Finding the biaxial strain in the (100) plane at which SiGeSn (Imm2) reaches a chosen volume per atom

In this exercise we ask at which biaxial strain in the (100) plane the volume per atom of SiGeSn (Imm2) reaches 25.06 Å³, within 0.06 Å³. We answer the question with r2SCAN calculations in VASP. The calculations in this exercise can only be run at the following settings: -1.6, -0.8, 0, +0.8 and +1.6 %.

The first calculation, at 0 %, yields 25.36 Å³. Since the value is too high and stretching a crystal usually gives it more volume, there is no need to test settings on the other side. The next run, at -0.8 %, produces 25.06 Å³. This lies within the tolerance of the target, so the search ends here.